Target: an elastic constant C12 of 52.5 GPa, within 10.0 GPa. Candidates: 14 crystals of space group P6_3/mmc. Each is calculated in turn with PET-OMat-S, using UPET. Each candidate's mean nearest-neighbour distance, as found in earlier calculations, is given in the table.

```
candidate  mean nearest-neighbour distance (Å)
Co3Ag                                     2.50
Na2LiSn                                   3.11
ScReC2                                    2.19
AlW2N                                     2.34
Li3P                                      2.48
CeAl3NiPd                                 2.67
Al2Re                                     2.55
NiIrGe                                    2.51
Ti4SiN3                                   2.17
Ba3AgN                                    2.96
ScTi2N                                    2.34
Mg3Sn                                     3.17
Ir5B4                                     2.15
HfNb2C                                    2.44
```

The choice uses a trend from earlier results for crystals of space group P6_3/mmc: where the mean nearest-neighbour distance is larger, the elastic constant C12 is mostly lower. For Al2Re, the first candidate, the elastic constant C12 is 101.7 GPa. The result is above the target. A larger mean nearest-neighbour distance is needed, so CeAl3NiPd (2.67 Å) comes next and gives 55.4 GPa. This crystal meets the target 52.5 GPa, and the search ends.